Share of As replaced by P as a control on the lattice parameter b of CoNiAs2 (Pmma)

I sought the share of As replaced by P at which the lattice parameter b of CoNiAs2 (Pmma) comes to 3.533 Å with a tolerance of 0.010 Å, running PBE calculations in VASP at several settings. Calculations are available only at the following settings: 0, 25, 50, 75 and 100 %.

I started the search at 100 %, where the value comes out as 3.419 Å. I began at one end of the range of settings, and the result there was too low. All remaining candidates lie on the opposite side, so the second run uses 75 %. It gives 3.467 Å.

Drawing a straight line through the two most recent points, I expect the target at about 41 %. The nearest setting I can use is 50 %, giving 3.501 Å. The straight line through the previous two results meets the target near 26 %. I chose 25 % as the closest setting and obtained 3.562 Å. The closest I can get is 25 %, which gives 3.562 Å. The target of 3.533 Å lies between the results for 25 % and 50 %, neighbouring settings with no other available setting between them, and neither is within the tolerance. Joining the two results by a straight line, I find the target at about 37 %.